Question: which biaxial strain in the (110) plane gives HgTe (zinc blende) a density of 8.18 g/cm³, to within 0.01 g/cm³? Runs with Quantum ESPRESSO at the LDA level settle it. The possible settings are -3, -2, -1 and 0 %, and no others.

The first run, at 0 %, gives 8.10 g/cm³. The value so far is too low. Since stretching a crystal usually lowers its density, the next setting is -1 %, which gives 8.18 g/cm³. This lies close enough to the target of 8.18 g/cm³, and the search is complete after two runs.